### Screening crystals that contain arsenic for a chosen minimum direct gap

We seek a crystal among 8 crystals that contain arsenic with a minimum direct gap of 1.30 eV, within 0.05 eV. The minimum direct gap is computed for one candidate at a time. The calculations use PBE+D2 in Quantum ESPRESSO 7.5. A separate relaxation with PBEsol gave the crystal structures. The mean atomic mass is known for all candidates. The table gives it.

| candidate | structure | mean atomic mass (u) |
|---|---|---|
| Ga3AsP2 | Imm2 | 57.67 |
| Al3AsP2 | Imm2 | 36.30 |
| Al2SbAs | P3m1 | 62.66 |
| AlAs | wurtzite | 50.95 |
| AlGa2As2P | I-4m2 | 57.87 |
| Ga4AsP3 | P-43m | 55.84 |
| Al4GaAs5 | Imm2 | 55.23 |
| In3AsP2 | Imm2 | 80.22 |

The choice rests on earlier results for crystals that contain arsenic. There, a higher mean atomic mass mostly comes with a smaller minimum direct gap. The search begins with Ga3AsP2. It gives 1.37 eV. This is too high. So a crystal with a higher mean atomic mass comes next. That is AlGa2As2P, with a mean atomic mass of 57.87 u. It gives 1.34 eV. This crystal is the one we were looking for. The search ends.